At which biaxial strain in the (100) plane does the in-plane stress of La4TeS3O4 (Cm) reach 0.70 GPa, within 0.10 GPa? Calculations with PET-MAD-S 1.6 in UPET answer this. Calculations can be run at -1, -0.5, +0.5 and +1 % only.

A first run at -1 % yields -1.29 GPa. The current value is too low. It is known that more stretching needs more tensile stress. The next setting is therefore -0.5 %, giving -0.59 GPa.

Taking the last two runs as a straight line, the target falls at about +0.42 %. The closest setting available, +0.5 %, yields 0.74 GPa. That is close enough to the target, so the search stops here.